### Adjusting the mean nearest-neighbour distance of AlBN2 (P-4m2) by shear strain between [001] and [100]

We want to find the shear strain between [001] and [100] at which the mean nearest-neighbour distance of AlBN2 (P-4m2) comes to 1.6924 Å, to within 0.0010 Å, and use r2SCAN calculations in VASP 6.6.1 for this purpose. It is worth keeping in mind that the runs are limited to a fixed set of settings, namely 0, +1.5, +3 and +4.5 %.

Our first run is at 0 %. It gives 1.7131 Å. Since the first run, made at the end of the range, gave a value that was too high, every setting that could lower it lies on the same side. We take +1.5 % next and find 1.7065 Å. A linear estimate based on the last two runs places the target at roughly +4.7 %. At +4.5 %, the closest setting we can use, the result is 1.6918 Å. The result therefore meets the target of 1.6924 Å within the tolerance, and we end the search.